How to search crystals of space group Cm for a target longitudinal speed of sound

Here we search among 11 crystals of space group Cm for a longitudinal speed of sound of 6.5 km/s. A result within 0.2 km/s counts as a match. We calculate the candidates one after another with PET-MAD-S 1.6 in UPET 0.3.1. Before we begin, it helps to look at the volume per atom of each candidate. The values come from earlier calculations and are shown below.

```
candidate     volume per atom (Å³)
Zn2Cd3Se2S3                   24.1
Si9Ge5                        21.0
Zr3Hf3CN5                     11.9
Ga3In3Sb2As4                  27.6
Mg2Hg2TeSe3                   29.6
ZnHg2Te2S                     29.6
TiNbCN                        10.5
NbW2SiGe5                     15.1
TaNb3AsP3                     16.3
YSc4Al2InN8                   13.9
In5SbAs3P                     29.0
```

When we choose among the candidates, a pattern from earlier results helps. In crystals of space group Cm, those with a larger volume per atom mostly have a lower longitudinal speed of sound. First we take TaNb3AsP3, for which the longitudinal speed of sound is 6.1 km/s. Since the value is too low, a crystal with a smaller volume per atom is chosen next. This is NbW2SiGe5, with 15.1 Å³, and it gives 5.8 km/s. Against our expectation, NbW2SiGe5 lands further from the target. This reminds us that the volume per atom is not the whole story. We carry on with the search. Since the value is too low, a crystal with a smaller volume per atom is chosen next. This is Zr3Hf3CN5, with 11.9 Å³, and it gives 6.6 km/s. Because this result is within the tolerance, this crystal is the one we were looking for.